**Matching a prescribed band gap within crystals that contain zirconium**

Among 9 crystals that contain zirconium, one with a band gap of 0.70 eV within 0.04 eV is sought. Candidates are calculated one after another using r2SCAN+rVV10 in VASP 6.6.1. The calculations start from structures that had already been relaxed with PBE+D3(BJ). The candidates and their previously known mean atomic mass are as follows.

| candidate | mean atomic mass (u) |
|---|---|
| ZrTaS4 (P2/m) | 67 |
| Zr2Hf2SnS10 (P-3m1) | 65 |
| Zr2Sn3Se5S5 (P3m1) | 73 |
| Zr2TeSe2S (Cm) | 83 |
| ZrHfS4 (P2_1/m) | 66 |
| ZrHfCl8 (P2) | 55 |
| ZrSe2 (P4_2/nmc) | 83 |
| ZrSeS (P-6m2) | 67 |
| ZrWTe2Se2 (P2/m) | 115 |

The choice of candidates rests on a trend seen in earlier results for crystals that contain zirconium, where a higher mean atomic mass mostly comes with a smaller band gap.

ZrHfS4 is taken first and gives 1.01 eV. Since the result is too high, Zr2Sn3Se5S5 is chosen next for its higher mean atomic mass (73 u). Its calculation yields 0.68 eV. This crystal is therefore the one sought, and the search ends.